Which biaxial strain in the (0001) plane gives Na2TiMoO6 (R3) a strain normal to the plane of -1.196 %, within 0.100 %? Calculations with PET-OMAD-S in UPET settle this. The workflow accepts only -3, -1.5, +1.5 and +3 % as settings, so the answer has to come from this list.

The first run, at -3 %, gives 2.091 %.

So far the result is too high. We know that a crystal that is stretched in a plane usually gets thinner across it, so the next run uses -1.5 % and gives 0.965 %.

A straight line through the last two runs reaches the target at about +1.4 %. The nearest available setting is +1.5 %, which gives -0.856 %.

The last step goes the right way but not far enough, so we continue to +3 %. It gives -1.550 %.

We find no setting that hits -1.196 %. The results for +1.5 % and +3 % sit on either side of it, both outside the tolerance. Of the two, +1.5 % is closer, with -0.856 %. A straight line through both results crosses -1.196 % near +2.2 %.